**Selection of a crystal from crystals of space group I4/mcm for a set maximum zone-centre phonon frequency without LO shift**

Among 11 crystals of space group I4/mcm, a crystal with a maximum zone-centre phonon frequency without LO shift of 215.9 cm⁻¹, to within 30.0 cm⁻¹, was sought. Candidates were calculated one after another with PBE, using VASP 6.6.1. The following table records the volume per atom of the candidates, taken from calculations made earlier.

| candidate | volume per atom (Å³) |
|---|---|
| Na2Au | 25.7 |
| Na2Zn | 27.2 |
| RbInTe2 | 38.7 |
| LaScO3 | 13.4 |
| KCuH3 | 12.2 |
| AlInO3 | 10.3 |
| NaInTe2 | 32.2 |
| SrSnO3 | 13.8 |
| LiInTe2 | 29.9 |
| InSe | 29.0 |
| AgAs2 | 20.0 |

Earlier results for crystals of space group I4/mcm showed that those with a larger volume per atom mostly had a lower maximum zone-centre phonon frequency without LO shift, and this guided the choice of candidates. For NaInTe2, the first candidate, the calculated maximum zone-centre phonon frequency without LO shift was 179.9 cm⁻¹. The value lay below the target, so the search moved to a smaller volume per atom. For LiInTe2, with 29.9 Å³, the calculation gave 184.3 cm⁻¹. A linear estimate based on the last two results gave a volume per atom of about 13.4 Å³. The candidate LaScO3, with 13.4 Å³, was closest and resulted in 718.1 cm⁻¹. By a linear estimate from the two latest results, the target corresponds to a volume per atom of about 28.9 Å³. The closest remaining candidate, InSe at 29.0 Å³, yielded 219.9 cm⁻¹. This crystal matched the target of 215.9 cm⁻¹, and the search ended after four runs.